Finding the pressure that gives AlInO3 (P6_3/mmc) the wanted volume per atom

For AlInO3 (P6_3/mmc), we search for the pressure that gives a volume per atom of 10.70 Å³ within 0.01 Å³, calculating each setting with LDA in CP2K 2026.2. Keep in mind that calculations are available only at 0, 1.5, 3 and 4.5 GPa, so the answer has to be one of these settings.

Starting at 3 GPa, we find 10.55 Å³. So far the result is too low. Recall that pressure lowers the volume per atom. Following that, we try 1.5 GPa next and obtain 10.62 Å³. Drawing a straight line through the last two results, we expect the target at about -0.2 GPa. The nearest setting we can use is 0 GPa, and it gives 10.70 Å³. This meets the target of 10.70 Å³ within the tolerance, so no further runs are needed.